The runs below search for the pressure that gives CoSi2 (fluorite) a lattice parameter a of 5.271 Å, allowing 0.002 Å either way. They were done with PBEsol in Quantum ESPRESSO. Calculations exist at 0, 1.5, 3 and 4.5 GPa. Settings in between were not run.

Starting at 1.5 GPa, the calculation gives 5.298 Å.

The value so far is too high. Since pressure usually shortens the lattice parameters, the next run uses 3 GPa, which gives 5.285 Å.

The last two runs define a straight line that meets the target at about 4.6 GPa. The nearest setting available is 4.5 GPa, where the calculation gives 5.272 Å.

That lies close enough to the target of 5.271 Å, so no further runs are needed.